The task is to find the biaxial strain in the (0001) plane at which Hf3Si3N8 (R3) has a band gap of 2.53 eV, to within 0.01 eV, using calculations with PBEsol in Quantum ESPRESSO 7.5. The calculations in this exercise can only be run at the following settings: 0, +1.5, +3 and +4.5 %.

As a starting point we take +3 %, and the result is 2.68 eV. This is too high, and from a single run we cannot tell which way to go, so we make a second run at 0 %. It gives 2.77 eV. Since the last step made things worse, we turn around and go to +4.5 %, obtaining 2.53 eV. This lies within the tolerance of the target, so the search ends here.